Among 9 crystals of four elements, we seek one whose mean nearest-neighbour distance is 2.53 Å, to within 0.02 Å. Runs in GPAW 26.7.0 with PBE give the mean nearest-neighbour distance candidate by candidate. The mean atomic mass of each candidate, known beforehand, appears below.

```
candidate,mean atomic mass (u)
Cs4TaBiH12 (P-3m1),52
TiMn2Co4Sb (P4/mmm),64
AlGaB2N4 (Amm2),22
GaPd3BiS2 (R-3m),95
ScAlInN3 (Cc),38
TaSi3Ge2C2 (Cmm2),54
Ti2NiPtSn2 (R3m),98
GaB2SbAs2 (P3m1),60
Zr2TiWSi4 (Pm),66
```

Earlier results on crystals of four elements guide the selection. Where the mean atomic mass is higher, the mean nearest-neighbour distance is mostly larger as well. We start with Cs4TaBiH12. Its mean nearest-neighbour distance comes out as 2.25 Å. The result stays under the target. The next candidate, Zr2TiWSi4, has a higher mean atomic mass (66 u) and gives 2.54 Å. This is the crystal sought. The search takes two runs in all.